## Finding the biaxial strain in the (0001) plane that gives BP (P-6m2) a chosen density

Our task concerns BP (P-6m2). We look for the biaxial strain in the (0001) plane at which its density is 2.26 g/cm³, within 0.01 g/cm³. The calculations use GFN1-xTB and run in tblite. Only the following settings can be chosen for a run: -2, -1, 0, +1 and +2 %.

Our starting point is 0 %. There the calculation gives 2.18 g/cm³. The current value is too low. Here the physics helps, since stretching a crystal usually lowers its density. The next setting is therefore −1 %. It gives 2.22 g/cm³. The last two runs define a straight line. That line hits the target near −2.0 %. We run at −2 %, the nearest setting, and obtain 2.26 g/cm³. The result is close enough to the target of 2.26 g/cm³. We can stop the search now.